### Finding the biaxial strain in the (0001) plane that gives GeBiSbSe4 (R3m) a chosen density

This search looks for the biaxial strain in the (0001) plane that gives GeBiSbSe4 (R3m) a density of 7.175 g/cm³. The tolerance is 0.004 g/cm³. Each run uses LDA in VASP 6.6.1. The search is limited to -0.75, 0, +0.75 and +1.5 %. Runs cannot be made at any other setting.

The first run is at 0 %. It gives 7.223 g/cm³. So far the result is too high. Since stretching a crystal usually lowers its density, the search moves to +1.5 %. That run gives 7.175 g/cm³. This is within the tolerance. The search ends.